### The band gap of Na3SbSe4 (I-43m) as a function of pressure

The aim is the pressure that brings the band gap of Na3SbSe4 (I-43m) to 0.396 eV within 0.009 eV. The calculations use LDA in SIESTA. Calculations are available only at 0, 1.5, 3, 4.5 and 6 GPa.

Starting at 0 GPa, we obtain 0.508 eV. The first run sat at the edge of the available settings and exceeded the target. The search therefore moved inward to 1.5 GPa, where the result was 0.441 eV. The linear estimate from the last two runs places the target near 2.5 GPa. We run at 3 GPa, the closest available setting, and obtain 0.390 eV. With this, the search for 0.396 eV is complete after three runs.